# Search over share of W replaced by Bi for a target lattice parameter a of TiTaW2 (P2/m)

To find out which share of W replaced by Bi brought the lattice parameter a of TiTaW2 (P2/m) to 2.8323 Å (within 0.0040 Å), I did a series of calculations in UPET with PET-OMat-S. The set of settings open to calculation was 0, 6.25, 12.5 and 25 %, and nothing else.

The first run, at 25 %, gave 2.8769 Å. The result from the first run, made at an end setting, was too high. Because no setting existed past that end, the search could only continue in one direction, and 12.5 % gave 2.8420 Å. Drawing a straight line through the last two results put the target at roughly 9.0 %, so I ran the closest available setting, 6.25 %. It gave 2.8237 Å. The search ended without a match. 2.8323 Å lay between the results for the neighbouring settings 6.25 % and 12.5 %, yet both missed it by more than the tolerance. I reported 6.25 %, which gave 2.8237 Å, as the closest. Linear interpolation between the two put the target at roughly 9.2 %.